## Finding a crystal with a chosen mean nearest-neighbour distance among crystals of space group P3m1

This search looks among 15 crystals of space group P3m1 for one whose mean nearest-neighbour distance is 2.0542 Å within 0.0500 Å, calculating candidates one by one with PBE in ABINIT 10.8.3. The table below gives the known mean atomic mass of each candidate.

```
candidate  mean atomic mass (u)
AlBAs2                     46.9
KNaPb7                    168.1
MgCdS2                     50.2
TaWMo                     153.6
Cd2AsCl                    83.8
YbMg2BiSb                 110.5
MgZnSe2                    61.9
Ga2SbP                     73.0
HgSiAsN                    79.4
SnPbBi2                   186.0
SiGe                       50.4
AlBPN                      20.7
Al2PN                      24.7
HfSiC2                     57.6
AlNiCu                     49.7
```

Earlier results for crystals of space group P3m1 show that those with a higher mean atomic mass mostly have a larger mean nearest-neighbour distance, and this guided the choice of candidates. The first calculation, for YbMg2BiSb, yields 2.9725 Å. The result is above the target, so AlBPN, with a lower mean atomic mass of 20.7 u, is calculated next and gives 1.7765 Å. From the last two results, a linear estimate suggests a mean atomic mass of about 41.6 u. Among the remaining crystals, AlBAs2 (46.9 u) lies nearest and gives 2.2198 Å. The straight line through the last two points reaches the target at a mean atomic mass near 37.1 u, and Al2PN, whose mean atomic mass of 24.7 u is closest among those left, yields 2.0373 Å. Since this result lies within the tolerance, the crystal is the one sought, and no further candidates were needed.